## Reaching a chosen mean nearest-neighbour distance in YNiBi (half-Heusler) by adjusting the biaxial strain in the (001) plane

For YNiBi (half-Heusler), the biaxial strain in the (001) plane giving a mean nearest-neighbour distance of 2.78 Å within 0.01 Å is sought through PBEsol calculations in GPAW 26.7.0. Within this study, simulations are restricted to -3, -1.5, 0, +1.5 and +3 %.

At 0 %, the initial calculation yields 2.76 Å. The value so far is too low. Since stretching a crystal usually moves its atoms apart, the next run uses +1.5 % and gives 2.79 Å. Agreement with the target of 2.78 Å is within the tolerance, which concludes the search after two runs.